Screening crystals of space group P1 for a target band gap

The goal is a band gap of 0.504 eV, within 0.070 eV, among 12 crystals of space group P1. The candidates are calculated one by one with rev-vdW-DF2 in VASP. The table below collects the mean nearest-neighbour distance for every candidate, taken from earlier calculations.

```
candidate     mean nearest-neighbour distance (Å)
Sn4SeS3                                    2.6526
Re2Se4Cl5                                  2.2659
Ge5Sn3Se8                                  2.6202
Si4TeS7                                    2.1793
Ge3SnSe4S4                                 2.3197
In4Se3S                                    2.6453
Pd2Pt2TeSe6S                               2.4245
P8Se11S                                    2.2966
TeH2O3                                     1.2580
P8TeSe11                                   2.3350
HfW2MoSe8                                  2.5597
GeSnSe2S2                                  2.3373
```

To pick candidates, we rely on what earlier results for crystals of space group P1 show: those with a larger mean nearest-neighbour distance mostly have a smaller band gap. Starting with Pd2Pt2TeSe6S, the band gap is 0.161 eV. Below target. The next choice is P8Se11S, with a smaller mean nearest-neighbour distance of 2.2966 Å. Its result is 1.449 eV. The linear estimate from the last two results is a mean nearest-neighbour distance of about 2.3904 Å, so we take GeSnSe2S2, whose mean nearest-neighbour distance of 2.3373 Å is nearest among those left. It gives 1.220 eV. The search is closed without a match. In the course of three runs, the computed results and the search rule together indicated that the crystal we want should have a mean nearest-neighbour distance between 2.3373 Å and 2.4245 Å, yet none of the candidates still left to try has a mean nearest-neighbour distance in that span. The closest we came was with Pd2Pt2TeSe6S, at 0.161 eV.